**Picking out a crystal with the right band gap from crystals of space group I4/mmm that contain oxygen**

The task is to pick, from 9 crystals of space group I4/mmm that contain oxygen, a crystal whose band gap is 2.5 eV, give or take 0.1 eV. Each candidate is calculated in turn with TASK, using VASP 6.6.1. These calculations did not relax the structures themselves. The structures had already been relaxed with r2SCAN.

We already know the mean atomic mass of every candidate. It is shown in the table below.

| candidate | mean atomic mass (u) |
|---|---|
| Mg4Bi2O | 75.9 |
| Cd4Bi2O | 126.2 |
| Pb4Bi2O | 180.4 |
| Ba2SnO4 | 65.3 |
| Ba2PdPbO4 | 81.5 |
| Sr2TiO4 | 41.0 |
| Ti3Bi4O12 | 61.7 |
| Ca4Bi2O | 84.9 |
| Ba3PdO4 | 72.8 |

Let us use what is already known about crystals of space group I4/mmm that contain oxygen. For these crystals, earlier results show that a higher mean atomic mass mostly comes with a smaller band gap, and this helps us decide which candidate to try.

We start with Ba2PdPbO4, whose band gap comes out as 0.0 eV. Too low, so next comes Sr2TiO4 with a lower mean atomic mass of 41.0 u, giving 2.9 eV. Joining the last two results with a straight line points to a mean atomic mass near 46.6 u. We choose Ti3Bi4O12, whose mean atomic mass of 61.7 u is closest, and get 2.4 eV. This falls within the tolerance, so the search is complete after three runs, and this crystal is our answer.